Screening crystals of four elements by maximum zone-centre phonon frequency without LO shift

There are 12 crystals of four elements to choose from. We want one with a maximum zone-centre phonon frequency without LO shift of 697.7 cm⁻¹, give or take 10.0 cm⁻¹. We calculate one candidate at a time with MACE-MPA-0 in MACE 0.3.16. For each candidate, the mean nearest-neighbour distance is already known from earlier calculations. The table shows these values.

```
candidate	structure	mean nearest-neighbour distance (Å)
TaNb7C4N4	C2	2.2421
BeSnTeC	I2_12_12_1	2.1399
Li2NbAgO4	P-6m2	2.0248
Ca2InPO2	I4/mmm	2.3569
MgSiSeC	R3m	2.0268
NbWSi2Ge2	Amm2	2.6640
Fe3Co3AsP2	Pm	2.2586
HfCd4SnO8	P2/m	2.1540
Al3NiCuRu	P3m1	2.5326
Ba2HfRuO6	P4/mmm	2.2197
RbScNb2O6	I-42m	2.1452
Nb12AlAgPt2	P2/m	2.6531
```

For crystals of four elements, earlier results show that the mean nearest-neighbour distance and the maximum zone-centre phonon frequency without LO shift mostly move in opposite ways. So a larger mean nearest-neighbour distance points to a lower maximum zone-centre phonon frequency without LO shift. I chose candidates with this in mind.

First we calculate Nb12AlAgPt2. It gives 251.6 cm⁻¹. Since the result is too low, we look for a smaller mean nearest-neighbour distance. MgSiSeC has 2.0268 Å. Its result is 763.9 cm⁻¹. The last two results give a linear estimate of about 2.1077 Å for the mean nearest-neighbour distance. Among those left, BeSnTeC is nearest, at 2.1399 Å. It gives 692.7 cm⁻¹. This is within the tolerance. So this crystal is the one, found after three runs.